Calculations with DD-r2SCANH in the unnamed code were used to locate the biaxial strain in the (001) plane at which the minimum direct gap of ZnO2 (Pa-3) came to 5.927 eV, within 0.003 eV. Prior to these calculations, the structures were relaxed with r2SCAN. Only the settings -4.5, -3, -1.5 and 0 % were available for the calculations.

At 0 %, the initial run resulted in 5.932 eV. An extreme setting was used first, and its result was too high. This left settings on one side only. Of these, -1.5 % was calculated next, with a result of 5.919 eV. Between -1.5 % and 0 %, two adjacent settings, the result crossed the target of 5.927 eV without either value falling within the tolerance. The nearest result, 5.932 eV, was obtained with 0 %. By linear interpolation, the target corresponded to about -0.6 %.